The maximum zone-centre phonon frequency without LO shift of Mg3P2 (P-3m1) depends on the biaxial strain in the (0001) plane, and PBEsol runs in VASP 6.6.1 are used to find where it reaches 338.4 cm⁻¹, within 1.0 cm⁻¹. Only the settings -1, -0.5, 0, +0.5 and +1 % are supported for runs.

The initial run is made at +0.5 % and gives 332.9 cm⁻¹.

The value is below the target, and the direction is not yet known. A second run is made at 0 %, giving 338.6 cm⁻¹. The run at 0 %, with 338.6 cm⁻¹, meets the target of 338.4 cm⁻¹. In total the search needed two runs.